A minimum direct gap of 4.0 eV, with a tolerance of 0.1 eV, is to be found among 13 crystals of four elements. Each candidate is calculated separately with r2SCAN+D3(BJ) in VASP 6.6.1. Values of volume per atom known from earlier calculations are listed below for each candidate:

```
candidate    structure  volume per atom (Å³)
W2TeSe2S            Cm                  21.2
H4CSN2        P2_12_12                  10.4
Ga7InTe3Se5       P3m1                  27.2
Al2Ga2Se3S        P3m1                  23.9
Ga6Te2Se3S          Cm                  26.4
WMoSe3S             Cm                  19.9
Hf3Te2Se3S          Cm                  26.7
GaTlTeSe           R3m                  30.1
BiSb3Te4Se2         Cm                  31.4
Hf2TiSe3S3          Cm                  22.7
In8Te4Se3S        P3m1                  32.3
NaAg2PS4         I-42m                  21.8
NaSrIn3P4        P-43m                  27.2
```

Earlier results for crystals of four elements indicate that those with a larger volume per atom mostly have a smaller minimum direct gap, and the choice was guided by this.

The search begins with NaSrIn3P4. Its minimum direct gap comes out as 0.7 eV. As the result is below the target, H4CSN2 was chosen next for its smaller volume per atom (10.4 Å³). This gives 4.0 eV. The result lies within tolerance, so this is the crystal being searched for.